This section looks for a crystal among 14 crystals of four elements whose formation energy is -0.888 eV/atom, give or take 0.100 eV/atom. Candidates are calculated one by one with HSE06 in VASP 6.6.1.

From earlier calculations, we have the following values of volume per atom for the candidates.

```
candidate   structure  volume per atom (Å³)
ScTaSn2O6       Fm-3m                 13.28
Al2Ga2Sb3P       Cmm2                 26.72
BeAg2SiS4          C2                 19.61
Na4PC4N3         Fmm2                 18.46
CdHgSeS          P3m1                 27.51
In2CuBiSe2      I-4m2                 29.00
LiInSi2O6        C2/c                 11.34
Ba2TiPbO6       Fm-3m                 13.96
In2CuSbSe2      I-4m2                 28.05
Li2HgSiSe4      I-42m                 23.97
KLiMgTe2        I-4m2                 31.11
Be2SiSnSb4        I-4                 26.08
Ti2SiGeO8       I-4m2                  9.99
ZnAlSeN           R3m                 15.59
```

Earlier work on crystals of four elements suggests a helpful rule for them: where the volume per atom is larger, the formation energy is mostly higher as well. This guides the choice. First up is CdHgSeS, which gives -0.486 eV/atom. Since the result is above the target, the next candidate should have a smaller volume per atom. We pick Li2HgSiSe4 (23.97 Å³), which gives -0.840 eV/atom. It therefore matches the target of -0.888 eV/atom, and the search is complete.